## Search over biaxial strain in the (10-10) plane for a chosen volume per atom of Y2ScAlN4 (R-3m)

Target: a volume per atom of 12.585 Å³ for Y2ScAlN4 (R-3m), within 0.010 Å³. Setting varied: biaxial strain in the (10-10) plane. Each run is calculated with PBE in the unnamed code. Only the settings 0, +0.5, +1 and +1.5 % are supported for runs.

The initial run is made at +0.5 % and gives 12.430 Å³. +1 % is chosen next because the value is too low and stretching a crystal usually gives it more volume. The calculation returns 12.511 Å³. Drawing a straight line through the last two results puts the target near +1.46 %. The next run uses +1.5 % and gives 12.591 Å³. That lies within the tolerance, which ends the search.